### Picking a crystal from crystals of space group P6_3mc that contain selenium to match a set density

Here I look among 12 crystals of space group P6_3mc that contain selenium for one with a density of 5.09 g/cm³ within 0.10 g/cm³, calculating each candidate in turn with r2SCAN+rVV10 in VASP 6.6.1.

For every candidate the mean atomic mass is known beforehand:

| candidate | mean atomic mass (u) |
|---|---|
| Li2SeS | 31 |
| MoTeSe | 101 |
| SnTeSe | 108 |
| SrSnSe3 | 89 |
| WTeSe | 130 |
| SnSe | 99 |
| PbSe | 143 |
| HfTeSe | 128 |
| GeSe | 76 |
| TiSe2 | 69 |
| SnSe2 | 92 |
| MoSeS | 69 |

I choose using a trend from earlier results for crystals of space group P6_3mc that contain selenium: where the mean atomic mass is higher, the density is mostly higher as well. My first choice is SnSe2, which gives 5.82 g/cm³. The value is too high, so the next candidate is GeSe, with a lower mean atomic mass of 76 u. It yields 5.32 g/cm³. To bring the value down I need a lower mean atomic mass, so I calculate TiSe2 (69 u) and find 5.07 g/cm³. The result is within the tolerance, so this is the crystal I wanted.